Calculations at the PBEsol level in GPAW are used here to find at which strain along [100] under uniaxial stress the volume per atom of Sn2SeS3 (Imm2) equals 23.699 Å³, within 0.030 Å³. The available settings are -2.4, -1.2, 0, +1.2 and +2.4 %, and runs at settings in between are not possible.

A first run at -2.4 % comes out at 23.539 Å³. So far the result is too low. It is known that stretching a crystal usually gives it more volume. Following this, the search moves to 0 % and obtains 23.868 Å³. Following a linear estimate from the last two results, the target lies near -1.2 %, so the next run is at -1.2 %. It gives 23.702 Å³. Here the result falls within the tolerance around the target 23.699 Å³, and the search ends.